The task is to find the biaxial strain in the (010) plane at which the volume per atom of GaInN2 (Cm) reaches 13.1 Å³, within 0.1 Å³. PET-OMAD-S calculations in UPET provide the answer. We can run calculations only at -1.2, 0, +1.2 and +2.4 %.

The first run, at 0 %, gives 13.3 Å³. The current result is too high, and stretching a crystal usually gives it more volume. The search therefore tries -1.2 % next and obtains 13.1 Å³. This is close enough to 13.1 Å³ to meet the tolerance, so no further runs follow.